The strain along [001] under uniaxial stress at which the uniaxial stress of BaP2H4O4 (Ccce) reaches 0.24 GPa, within 0.05 GPa, is sought by calculations with r2SCAN+D3(BJ) in VASP 6.6.1. Calculations are available for -1, -0.5, +0.5 and +1 % only.

A first run at -1 % gives -0.47 GPa. The result is too low, and more stretching needs more tensile stress. The next setting is therefore -0.5 %, for which -0.22 GPa is obtained. The target is estimated at about +0.42 % by a straight line through the last two points. A run at +0.5 %, the nearest available setting, gives 0.26 GPa. This is within the tolerance, and the search is ended.